Among 10 crystals that contain osmium, one with a mean nearest-neighbour distance of 2.09 Å, within 0.03 Å, is sought. Each candidate gets its own r2SCAN calculation in the unnamed code.

The mean atomic mass is already known for every candidate and is listed below.

| candidate | structure | mean atomic mass (u) |
|---|---|---|
| NaCa2OsO6 | Fm-3m | 39 |
| Na2OsBr6 | Fm-3m | 80 |
| Rb2OsBr6 | Fm-3m | 93 |
| HfOs2 | P6_3/mmc | 186 |
| NbOsO4 | Cmmm | 58 |
| SrCdOsO4 | I4mm | 65 |
| Ba2AlOsO6 | Fm-3m | 59 |
| K2OsBr6 | Fm-3m | 83 |
| Cs2OsBr6 | Fm-3m | 104 |
| OsO3 | ReO3 type | 60 |

The choice follows earlier results for crystals that contain osmium: those with a higher mean atomic mass mostly have a larger mean nearest-neighbour distance as well.

1. A first calculation for Cs2OsBr6 gives 2.79 Å.
2. Since the value is too high, NaCa2OsO6 is tried next for its lower mean atomic mass of 39 u. It gives 2.07 Å.

The search ends here, with this crystal as the answer.